**Tuning the density of Hf2CN (R-3m) by strain along [0001] under uniaxial stress**

The aim was to find the strain along [0001] under uniaxial stress at which the density of Hf2CN (R-3m) reached 13.422 g/cm³, within 0.008 g/cm³. This was done with PBEsol calculations in VASP 6.6.1. Runs were possible at -0.75, 0, +0.75 and +1.5 % and at no intermediate or further settings.

The first value obtained, at +1.5 %, was 13.368 g/cm³. The value so far was too low. Since stretching a crystal usually lowers its density, the next run used 0 %, which gave 13.478 g/cm³. A linear estimate from the last two runs put the target at about +0.76 %, so the next run was made at the nearest available setting, +0.75 %. It gave 13.423 g/cm³. The result lay within the tolerance of the target, so the search for 13.422 g/cm³ was complete after three runs.